Among 11 crystals that contain scandium, the search is for a crystal with a formation energy of −1.6136 eV/atom, within 0.0500 eV/atom, and the candidates are taken one by one and calculated with PBE using VASP. As a starting point, the table below collects the mean nearest-neighbour distance of each candidate, as obtained in earlier calculations.

| candidate | structure | mean nearest-neighbour distance (Å) |
|---|---|---|
| ScAl6Cu6 | Immm | 2.5756 |
| Sc2GaInN4 | C2 | 2.2161 |
| ScInN2 | P-4m2 | 2.1326 |
| ScN | WC type | 2.2867 |
| ScZn2CuSe4 | I-42m | 2.4811 |
| ScZn3 | P6_3/mmc | 2.7609 |
| Sc2V2SiGe | P4mm | 2.6327 |
| YSc6GaN8 | Pmm2 | 2.2403 |
| LiScCu2O4 | P4/mmm | 2.0266 |
| ScGa3 | Cu3Au type | 2.9158 |
| YScIn | P3m1 | 3.0783 |

For crystals that contain scandium, earlier results indicate that a larger mean nearest-neighbour distance mostly comes with a higher formation energy. This relation is used to direct the search. Starting with YScIn, the calculation gives a formation energy of −0.3700 eV/atom. The result is too high, so a candidate with a smaller mean nearest-neighbour distance is needed, and Sc2GaInN4, at 2.2161 Å, gives −0.8115 eV/atom. The result lies above the target, so the next candidate should have a smaller mean nearest-neighbour distance. This is LiScCu2O4, whose mean nearest-neighbour distance is 2.0266 Å, and it yields −1.6049 eV/atom. The search therefore ends with this crystal, which matches the target of −1.6136 eV/atom after three runs.